Using VASP with PBE, we search for the strain along [100] under uniaxial stress at which Mn2CuAgAs2 (P2_1/m) has a transverse strain of -0.400 %, to within 0.040 %. Runs can be done at -1.5, -0.75, +0.75 and +1.5 %, but not at any setting in between or beyond.

Our starting point is -1.5 %, which gives 0.451 %. So far the value is too high. Since a crystal that is stretched in one direction usually shrinks across it, the next setting to try is +0.75 %, which gives -0.206 %. From a straight line through the two latest results, the target should be reached at about +1.41 %. Running at +1.5 %, the nearest option, gives -0.418 %. That is close enough to the target of -0.400 %, so the search ends after three runs.